Calculations with PET-MAD-S 1.6, performed in UPET, are used to find the strain along [0001] under uniaxial stress that brings the volume per atom of CdHgS2 (P3m1) to 25.789 Å³ within 0.020 Å³. Runs are possible at -2, -1, 0, +1 and +2 % only, and no other settings were considered.

Starting at +2 %, the calculation yields 25.949 Å³. It is known that stretching a crystal usually gives it more volume. With the value so far too high, 0 % was therefore calculated next, giving 25.777 Å³. The target value, 25.789 Å³, is thus reached within the tolerance, and the search was stopped.